Calculations with PBEsol in the unnamed code are used to find at which share of Se replaced by S the volume per atom of CdSe (zinc blende) equals 25.461 Å³, within 0.100 Å³. Calculations are available only at 0, 33.3, 66.7, 83.3 and 100 %.

A first run at 66.7 % yields 25.786 Å³. The value is too high, and a single run does not tell which direction to take, so a second run follows at 33.3 %, giving 26.923 Å³. The last two runs, joined by a straight line, point to about 76 %. The nearest setting on offer is 83.3 %. It gives 25.238 Å³. The settings 66.7 % and 83.3 % are neighbours, and the target of 25.461 Å³ lies between their results, yet neither result falls within the tolerance. The closer of the two is 83.3 %, with 25.238 Å³. A straight line between the two results would reach the target at about 77 %.